The question is which thickness of a film with (110) faces gives HgS (zinc blende) a mean nearest-neighbour distance of 2.4740 Å, with a tolerance of 0.0010 Å. Runs with PBEsol+D3(BJ) in SIESTA settle it. The setting must come from the list 4.2, 8.3, 12.5 and 16.7 Å, as these are the only values at which a run is possible.

We begin at 16.7 Å and obtain 2.4944 Å. With the first run at the outermost setting and its value too high, all remaining settings lie on a single side. The calculation therefore continues with 8.3 Å, which yields 2.4877 Å.

The last step goes the right way but not far enough, so we move on to 4.2 Å. It gives 2.4743 Å. The value falls within the tolerance, which concludes the search.